Ionisation energy across films with (10-10) faces: a targeted search

With LAK in VASP, 9 films with (10-10) faces are calculated one at a time until an ionisation energy within 0.08 eV of 6.09 eV is found. Structural relaxation preceded these calculations and was done with PBEsol.

The band gap of each candidate is known from earlier calculations and is listed below.

```
candidate        crystal structure    film  band gap (eV)
MgTe(10-10)               wurtzite   4.0 Å          3.409
Na3Bi(10-10)              P6_3/mmc   4.7 Å          0.221
Sn3Te2Se(10-10)              P-3m1  15.1 Å          0.214
Li2ZrF6(10-10)               P-31m   8.6 Å          7.556
Sc2GaN3(10-10)               P-3m1  10.8 Å          1.350
PbSnS2(10-10)                 R-3m   5.9 Å          0.636
Sn3Se2S(10-10)               P-3m1  14.4 Å          0.514
AlSb(10-10)               wurtzite  15.0 Å          1.341
GaN(10-10)                wurtzite  11.0 Å          2.144
```

The choice is guided by earlier results for films with (10-10) faces: in most of them, a larger band gap is accompanied by a higher ionisation energy. First to be calculated is AlSb(10-10), with 4.97 eV. The result falls short of the target. The next candidate therefore has a larger band gap: GaN(10-10) (2.144 eV), which gives 5.92 eV. Below target. Next: MgTe(10-10), larger band gap (3.409 eV). Result: 6.05 eV. This crystal meets the target of 6.09 eV, which concludes the search after three runs.